Objective: a strain normal to the plane of −1.19 % ± 0.10 % for SnS2 (R-3m), reached by adjusting the biaxial strain in the (0001) plane. Method: r2SCAN+D3(BJ), run in the unnamed plane-wave code. The search is confined to -1.6, -0.8, +0.8 and +1.6 %, since runs are possible at these settings only.

At −0.8 %, the first calculation yields 0.57 %. The result so far is too high, and a crystal that is stretched in a plane usually gets thinner across it. On that basis the search continues with +0.8 %, which returns −0.61 %.

A straight line through the two latest points meets the target near +1.59 %, so +1.6 % is chosen. Result: −1.25 %. This is within tolerance of the target, and the search ends.